Among 12 crystals of two elements, the search looks for a maximum zone-centre phonon frequency without LO shift of 319 cm⁻¹, allowing 10 cm⁻¹. Each candidate is calculated separately with rVV10 in the unnamed code. Each candidate has a volume per atom from earlier calculations. These are listed below.

```
candidate  structure  volume per atom (Å³)
In2Se3        Cmc2_1                 28.48
TiTe2      CdI2 type                 27.97
C11F7           C2/m                 12.16
CrS2           P-3m1                 17.69
MnCl3         P3_212                 23.15
AuO2           Fd-3m                 16.87
BiI             C2/m                 41.23
SnI2            R-3m                 41.65
CrSe2          P-3m1                 20.87
CoCl2           R-3m                 20.81
CrTe2          P-3m1                 26.67
CdI2            R-3m                 36.55
```

The search is guided by earlier results for crystals of two elements, in which a larger volume per atom mostly came with a lower maximum zone-centre phonon frequency without LO shift.

The calculation for AuO2 comes first and yields 447 cm⁻¹. The result exceeds the target. Next comes CrS2, whose volume per atom is larger at 17.69 Å³. Result: 322 cm⁻¹. This crystal is the one sought, and the search stops after two runs.